We look among 12 crystals that contain aluminium for a density of 2.4 g/cm³ within 0.4 g/cm³, calculating one candidate after another with PW91 in SIESTA 5.4.2. The mean atomic mass, already known, is listed for each candidate:

| candidate | mean atomic mass (u) |
|---|---|
| La2AlAgAu4 (R-3m) | 150 |
| Nb3AlPtW3 (R3) | 132 |
| Al3CoCu (P3m1) | 41 |
| Al2InSb2As (P3m1) | 81 |
| Sc4AlInRu2 (Pmmm) | 65 |
| BaZrAl2O6 (P4/mmm) | 38 |
| AlP (wurtzite) | 29 |
| Al2Pt (antifluorite) | 83 |
| Hf4AlN3 (P6_3/mmc) | 98 |
| Al3P2N (I-4m2) | 26 |
| VAl3 (I4/mmm) | 33 |
| ScAlIn2O6 (R3) | 40 |

For crystals that contain aluminium, earlier results link a higher mean atomic mass mostly to a higher density. The next candidate is picked accordingly. Start with Sc4AlInRu2: 5.8 g/cm³. The result is too high. Al3P2N, with the lower mean atomic mass of 26 u, follows and gives 2.5 g/cm³. The result meets 2.4 g/cm³ within the tolerance, and this crystal is the one looked for.